Screening crystals that contain tantalum for a specified minimum direct gap

Of 11 crystals that contain tantalum, which reaches a minimum direct gap of 3.8 eV, within 0.1 eV? Calculations with PBE in Quantum ESPRESSO answer this, one candidate at a time.

Earlier calculations give the volume per atom for each candidate, as follows.

| candidate | structure | volume per atom (Å³) |
|---|---|---|
| ScTaPb2O6 | Pmm2 | 14.1 |
| NaLiTaNbS6 | R3 | 20.8 |
| ScTaPb2O6 | Amm2 | 14.2 |
| Na3TaH6O7 | R3 | 10.3 |
| LaYTa2O8 | P2 | 13.3 |
| LaTa2AlO8 | P2 | 12.4 |
| Li2TaNbSe6 | R3 | 22.3 |
| NaLiTa2S6 | R3 | 20.6 |
| ScTaO4 | Cmmm | 12.1 |
| NaLiTa2O6 | Amm2 | 12.6 |
| ScTaO4 | C2/c | 11.3 |

Among crystals that contain tantalum, those with a larger volume per atom have mostly had a smaller minimum direct gap in earlier results, and the search uses this.

First candidate: NaLiTa2S6. Its minimum direct gap comes out as 1.1 eV. The result lies below the target, so LaTa2AlO8 is tried next, as its volume per atom is smaller (12.4 Å³). It gives 3.8 eV. The result is within the tolerance. This crystal is the one sought, found after two runs.